### Adjusting strain along [010] under uniaxial stress to reach a target minimum direct gap in Ta2O5 (Cmmm)

At which strain along [010] under uniaxial stress does Ta2O5 (Cmmm) have a minimum direct gap of 2.666 eV, to within 0.009 eV? Calculations with PBE in SIESTA 5.4.2 are used to answer this. At present, the calculations can be carried out at -2, -1, 0, +1 and +2 % only.

The first run, at 0 %, gives 2.706 eV. The result lies above the target. To find out which way to move, a second run is made at +2 %, giving 2.789 eV. From the last two runs, a straight line puts the target at about -1.0 %. Closest to that is -1 %, with a result of 2.662 eV. With this result inside the tolerance, no further runs are needed.